Screening crystals of space group Ama2 for maximum zone-centre phonon frequency without LO shift

Calculations with MACE-MPA-0 in MACE determine the maximum zone-centre phonon frequency without LO shift of 12 crystals of space group Ama2, one at a time, until one comes to 349.29 cm⁻¹, within 10.00 cm⁻¹. Below, each candidate is listed with its known mean atomic mass.

```
candidate	mean atomic mass (u)
MgCuO2	30.0
MgCoO2	28.8
SnPb2Te4	149.1
VRe2Sn	135.5
VFe2Sn	70.3
Fe3RuW2	106.0
VMnBe	38.3
Mn2FeSn	71.1
SnPb2Se4	121.3
VMn2Sn	69.9
ZnCu2GeS4	49.2
Ag2GePbSe4	101.4
```

Earlier data on crystals of space group Ama2 show that the maximum zone-centre phonon frequency without LO shift is mostly lower where the mean atomic mass is higher. This holds for crystals of space group Ama2 and directs the search.

A first calculation for Fe3RuW2 yields 318.58 cm⁻¹. With the value too low, the next candidate is Ag2GePbSe4, with a lower mean atomic mass (101.4 u). It yields 237.27 cm⁻¹. With Ag2GePbSe4, the result moves the wrong way despite the rule of thumb, so the mean atomic mass does not explain everything. The search proceeds. Since the value is below the target, Mn2FeSn is chosen for its lower mean atomic mass of 71.1 u. Its result is 213.64 cm⁻¹. Mn2FeSn goes against the rule of thumb and moves away from the target. Other factors than the mean atomic mass play a part, and the search goes on. Since the value is below the target, VMnBe is chosen for its lower mean atomic mass of 38.3 u. Its result is 609.85 cm⁻¹. A straight line through the last two results puts the target at a mean atomic mass of about 59.9 u. VMn2Sn comes nearest among those left, at 69.9 u, and gives 214.98 cm⁻¹. The last two results, joined by a straight line, point to a mean atomic mass of about 59.2 u. ZnCu2GeS4, at 49.2 u, is the closest left and gives 351.23 cm⁻¹. This is the crystal that was looked for, and the search ends.